The aim is to find, among 15 crystals that contain titanium, one with a density of 13.8 g/cm³ within 0.4 g/cm³. Candidates are calculated one at a time with PBEsol in VASP 6.6.1.

The mean atomic mass is already known for each candidate and is listed below.

\begin{tabular}{lrr}
\hline
candidate & structure & mean atomic mass (u) \\
\hline
Zr2TiOs3 & P-3m1 & 133.50 \\
TiO2 & C2/m & 26.62 \\
TiAlC2 & R-3m & 24.72 \\
Ti3In & P6\_3/mmc & 64.61 \\
TiRu2Mo & P4/mmm & 86.49 \\
TiNbGe2 & R-3m & 71.51 \\
TiIrSi2 & P2\_1/m & 74.06 \\
Ti3VC2N2 & R3m & 30.82 \\
TiZnCu2Se4 & I-4 & 69.53 \\
TiHS2 & Cmcm & 28.25 \\
ZrTiWC2 & R3m & 69.39 \\
TiCo3N & Pm-3m & 47.73 \\
ZrTiSi2 & P2\_1/m & 48.82 \\
TiAl2Ir & I-4m2 & 73.51 \\
Hf4TiN5 & R-3m & 83.19 \\
\hline
\end{tabular}

Earlier results for crystals that contain titanium show that those with a higher mean atomic mass mostly have a higher density. This guides the choice of candidates. First, TiO2 is calculated, giving 3.7 g/cm³. As the value is below the target, Zr2TiOs3 is tried next, having a higher mean atomic mass (133.50 u). It yields 13.6 g/cm³. This crystal is the one sought, and the search ends here.